Which of 16 crystals that contain magnesium has a volume per atom of 22.651 Å³, to within 0.800 Å³? To answer this, candidates are calculated one after another with MACE-MPA-0 in MACE. As a basis for the selection, the table lists the previously known mean atomic mass of each candidate.

| candidate | structure | mean atomic mass (u) |
|---|---|---|
| Mg4CdTeS4 | R3m | 46.5 |
| MgZn2O3 | P-3m1 | 33.8 |
| CaMg3Se4 | Cm | 53.6 |
| MgCdSnO3 | Pmm2 | 50.6 |
| MgSnO3 | R32 | 38.2 |
| MgMnTe2 | P-4m2 | 83.6 |
| MgS | NiAs type | 28.2 |
| Mg2PBr | R-3m | 39.9 |
| Mg6AgAu | P4/mmm | 56.3 |
| Sr2MgReS6 | Fm-3m | 57.8 |
| YbMg2 | P6_3/mmc | 73.9 |
| Lu2MgHfO6 | R3 | 64.9 |
| MgFePbH6 | F-43m | 32.6 |
| RbMgScN2 | P-4m2 | 36.5 |
| MgZnHgS3 | P3m1 | 64.4 |
| Mg3Cu2O5 | R-3m | 28.0 |

Since earlier results for crystals that contain magnesium show a larger volume per atom mostly where the mean atomic mass is higher, the candidates are chosen with this in view.

For MgCdSnO3, the first candidate, the volume per atom comes out as 17.709 Å³.

The value is below the target. A higher mean atomic mass is therefore sought, and MgZnHgS3 (64.4 u) is calculated next, giving 23.494 Å³.

This is too high, so a crystal with a lower mean atomic mass is taken next. The choice is Sr2MgReS6, with a mean atomic mass of 57.8 u, and it gives 22.410 Å³.

The search among the crystals is therefore complete, with this crystal meeting the target of 22.651 Å³.